The goal is the share of Cd replaced by Zn at which CdO (zinc blende) has a density of 6.179 g/cm³, to within 0.030 g/cm³. Runs use MACE-MPA-0 in MACE. The calculations can be run at 0, 25, 50, 75 and 100 % and at no other settings.

The search begins at 100 %, with a result of 5.438 g/cm³. Since the first run already sat at the end of the range and fell short of the target, only settings on one side are left. Next is 50 %: 5.998 g/cm³.

A straight line through the two latest runs hits the target near 34 %, so the next run is at 25 %. It gives 6.168 g/cm³. With this result inside the tolerance, the search is complete.